For BaSr2Ti3O9 (P-3m1), we are looking for the strain along [11-20] under uniaxial stress that gives a volume per atom of 12.223 Å³ within 0.008 Å³. Each run is a PBEsol calculation in VASP 6.6.1. Only 0, +0.8, +1.6 and +2.4 % are open to us as settings for the runs.

We started at +0.8 % and got 12.118 Å³.

Our current value is too low, and stretching a crystal usually gives it more volume. That tells us which side to search, so the next setting was +2.4 %, giving 12.224 Å³.

That result falls inside the tolerance, which completes the search.

For exactly 12.223 Å³, interpolation between the runs gives a setting of about +2.385 %.